**The pressure at which CoAg (R-3m) reaches the wanted lattice parameter a**

In this part we want to find the pressure at which the lattice parameter a of CoAg (R-3m) reaches 2.647 Å, within 0.002 Å. To answer this we ran calculations with PBEsol in VASP. The runs were limited to 0, 2, 4, 6 and 8 GPa, so no other settings were available to us.

The first run, at 0 GPa, gives 2.671 Å.

So far the value is too high. We know that pressure usually shortens the lattice parameters, so the next step was 2 GPa, which gave 2.661 Å.

From a straight line through the last two runs we expect the target at about 4.8 GPa. The nearest setting is 4 GPa, giving 2.652 Å.

Following a straight line through the two latest points, the target should be at roughly 5.1 GPa. At 6 GPa, the closest setting available, we get 2.643 Å.

Neither 4 GPa nor 6 GPa gets within the tolerance of the target, even though 2.647 Å lies between their results and no setting lies between them. The best we have is 6 GPa at 2.643 Å. Interpolating linearly gives an estimate of about 5.1 GPa.